Which biaxial strain in the (10-10) plane gives ScAlIn2O6 (R3) the volume per atom I want

At which biaxial strain in the (10-10) plane does the volume per atom of ScAlIn2O6 (R3) reach 11.44 Å³, within 0.03 Å³? I answered this with r2SCAN calculations in VASP. Runs are possible at -1.2, 0, +1.2 and +2.4 % and at no other settings.

Starting at 0 %, I get 11.28 Å³. The result so far is too low. Since stretching a crystal usually gives it more volume, I moved to +2.4 %, which gives 11.62 Å³.

The linear estimate from the last two points is about +1.1 %. I ran the closest available setting, +1.2 %, and got 11.45 Å³. This lies within the tolerance, which ends the search after three runs.